I want to find the strain along [001] under uniaxial stress at which BaZrO3 (cubic perovskite) has a mean nearest-neighbour distance of 2.2677 Å, within 0.0009 Å. For this I use r2SCAN in the unnamed plane-wave code. Keep in mind that the only settings I am able to compute are -2, -1, 0, +1 and +2 %.

Starting at 0 %, I find 2.2767 Å. So far the result is too high, and I know that stretching a crystal usually moves its atoms apart. That points me to −1 %. It gives 2.2678 Å. The result lies within the tolerance of the target, so I am done after two runs.